We search 8 crystals of space group P-4m2 that contain arsenic for a crystal with an estimated Vickers hardness of 3.7 GPa, accepting deviations up to 0.1 GPa. Each candidate is calculated separately with r2SCAN in the unnamed code.

The table below gives, for each candidate, the bulk modulus obtained in earlier calculations.

| candidate | bulk modulus (GPa) |
|---|---|
| Ga2AsP | 80 |
| GaInAsP | 70 |
| In2AsP | 63 |
| GaAlAs2 | 74 |
| Al2SbAs | 64 |
| In2SbAs | 49 |
| Ga2SbAs | 61 |
| In2AsN | 87 |

The choice of candidate follows a trend seen in earlier results for crystals of space group P-4m2 that contain arsenic: where the bulk modulus is higher, the estimated Vickers hardness is mostly higher as well.

The search starts with In2AsP, whose estimated Vickers hardness is calculated to be 4.8 GPa.

The result is above the target, so we continue with In2SbAs, a candidate with a lower bulk modulus (49 GPa), and obtain 3.7 GPa.

Since the value falls inside the tolerance, the search ends here with this crystal as the one sought.